At which biaxial strain in the (001) plane does the mean nearest-neighbour distance of ScAlGa2O6 (Cm) come to 1.8656 Å, within 0.0010 Å? The question is addressed by calculations with LDA, carried out in the unnamed plane-wave code. Because the runs were restricted to 0, +1.5, +3 and +4.5 %, intermediate settings are not considered here.

Starting at 0 %, the calculation returns 1.8523 Å. Given that stretching a crystal usually moves its atoms apart, and that the present value is too low, the setting +1.5 % follows. Its result is 1.8583 Å. The last two runs, joined by a straight line, point to roughly +3.3 %. Since +3 % is the nearest setting available, it is calculated next and gives 1.8654 Å. With this value inside the tolerance, no further runs are needed.

In order of execution, the runs are summarized in the table below.

```
strain (%)  mean nearest-neighbour distance (Å)
0                                        1.8523
1.5                                      1.8583
3                                        1.8654
```